We searched 10 films that contain tin for one with an ionisation energy of 4.807 eV, within 0.100 eV, calculating the ionisation energy of each candidate in turn with PBE in VASP 6.6.1. The table below gives the band gap for each candidate, taken from calculations made earlier.

| candidate | crystal structure | film | band gap (eV) |
|---|---|---|---|
| ZnSnAsP(010) | Cc | 12.3 Å | 0.56 |
| Sn2TeSe(11-20) | R-3m | 4.4 Å | 1.09 |
| GeSnTeS(010) | Cm | 4.2 Å | 1.07 |
| Na4SnS4(001) | P-42_1c | 3.5 Å | 2.13 |
| TiSnO4(110) | I4_1md | 4.7 Å | 2.48 |
| SnSiO4(110) | C222_1 | 15.8 Å | 2.54 |
| Ba2SnO4(001) | I4/mmm | 13.4 Å | 2.25 |
| CsKSnCl6(110) | F-43m | 14.9 Å | 2.66 |
| SiGe3Sn2(11-20) | P3m1 | 8.5 Å, H-capped | 0.78 |
| GeSnO4(010) | P2_1/c | 4.7 Å | 1.94 |

We used a trend seen in earlier results for films that contain tin: a larger band gap mostly went with a higher ionisation energy.

We started with GeSnO4(010), which gave 8.155 eV.

That was too high, so a crystal with a smaller band gap came next: SiGe3Sn2(11-20), whose band gap was 0.78 eV. It gave 4.550 eV.

Drawing a straight line through the last two results gave a band gap of about 0.86 eV for the target. We chose GeSnTeS(010), whose band gap of 1.07 eV was nearest among those left, and obtained 4.854 eV.

With this result close enough to 4.807 eV, the search among the crystals was complete.